Here the minimum direct gap of HfSnO4 (Cmmm) should come out at 2.13 eV, within 0.01 eV. The unknown is the strain along [001] under uniaxial stress. We search for it with PBE runs in VASP. Bear in mind that the runs are limited to -1, -0.5, 0, +0.5 and +1 %.

We start at -1 %. The result is 2.20 eV. Starting at an extreme setting gave a value that was too high. Only one direction is now open. The next run uses -0.5 % and returns 2.18 eV. The change was in the right direction but too small. At +0.5 %, further along, we get 2.13 eV. The target is met, so the search finishes.